Task: among 10 sheets that contain tin, find one with a minimum direct gap of 2.570 eV, within 0.080 eV. Each candidate is calculated separately with PBEsol in the unnamed plane-wave code.

Before starting, look at the mean nearest-neighbour distance of the candidates, which earlier calculations provide:

| candidate | mean nearest-neighbour distance (Å) |
|---|---|
| Sn2SbPCl2 | 2.43 |
| SnPbO2 | 2.21 |
| Sn2AsPCl2 | 2.40 |
| Hf2TiSnS8 | 2.47 |
| ZnGeSn2O4 | 2.01 |
| Sc4GeSnTe4Se4 | 2.71 |
| CdGeSn2O4 | 2.09 |
| Sn2BiPCl2 | 2.45 |
| Sn3BiSb5Te12 | 3.04 |
| Sc2SnTe4 | 2.93 |

For sheets that contain tin, the mean nearest-neighbour distance and the minimum direct gap mostly move in opposite directions in earlier results, with a larger mean nearest-neighbour distance going with a smaller minimum direct gap. The choice below follows this. As a first candidate, Sc2SnTe4 gives 0.900 eV. With the value below the target, SnPbO2 is chosen for its smaller mean nearest-neighbour distance of 2.21 Å. It yields 2.434 eV. A straight line through the last two results puts the target at a mean nearest-neighbour distance of about 2.15 Å. Among the candidates left, CdGeSn2O4 comes nearest (2.09 Å), and it gives 1.446 eV. The result for CdGeSn2O4 moved away from the target, against the rule of thumb, so mean nearest-neighbour distance is not all that counts. The search goes on. With the value below the target, ZnGeSn2O4 is chosen for its smaller mean nearest-neighbour distance of 2.01 Å. It yields 2.558 eV. That is within the tolerance, so this crystal is the answer, found after four runs.